The question is which of 13 crystals that contain iodine has a minimum direct gap of 3.4 eV, within 0.1 eV. We calculate the minimum direct gap for one candidate at a time, with WC in Quantum ESPRESSO. All structures come from a preceding relaxation carried out with PBE. Each candidate is listed below with its mean atomic mass, which is known in advance.

| candidate | structure | mean atomic mass (u) |
|---|---|---|
| Cs3BiSbI9 | P3m1 | 133.7 |
| Li2CuTeS3I | Cm | 53.5 |
| Li6Se2ICl | P4/mmm | 36.2 |
| K2Au2I3Br3 | Fmm2 | 109.3 |
| K2Au2I3Cl3 | Fmm2 | 95.9 |
| CuAg2TeS3I | Cm | 78.7 |
| K2Au2I3F3 | Fmm2 | 91.0 |
| Cs2GePbI6 | P4/mmm | 130.7 |
| Li6IClO2 | P4/mmm | 23.6 |
| Cs2Sn2I3Br3 | Pmmm | 112.4 |
| CuAu2TeS3I | Cm | 101.0 |
| Cs2GaTlI3F3 | R3m | 97.8 |
| Li6S2ICl | P4/mmm | 26.8 |

Earlier results for crystals that contain iodine show that those with a higher mean atomic mass mostly have a smaller minimum direct gap. This guides the choice of the next candidate.

Run 1: CuAg2TeS3I, which gives 0.6 eV. The value falls short of the target. A candidate with a lower mean atomic mass is Li6IClO2 (23.6 u), and its result is 4.2 eV. A straight line through the last two results puts the target at a mean atomic mass of about 35.8 u. Of the remaining candidates, Li6Se2ICl (36.2 u) comes nearest. It gives 3.4 eV. The search is complete: this is the crystal we were after, found after three runs.